Question: at which strain along [0001] under uniaxial stress does the minimum direct gap of Al5BPN5 (P3m1) reach 1.33 eV, within 0.02 eV? The answer is obtained from PBEsol calculations in SIESTA. All structures had been relaxed with LDA before these calculations. Calculations are available only at 0, +0.8, +1.6 and +2.4 %.

Starting at 0 %, the value obtained is 1.65 eV. The value from the first run, taken at the outermost setting, was too high. This left one side of the range open, and +0.8 % was tried next, with the result 1.55 eV. A straight line through the last two results puts the target near +2.56 %. At +2.4 %, the nearest setting available, the value is 1.34 eV. This satisfies the tolerance for the target value 1.33 eV, and the search ends after three runs.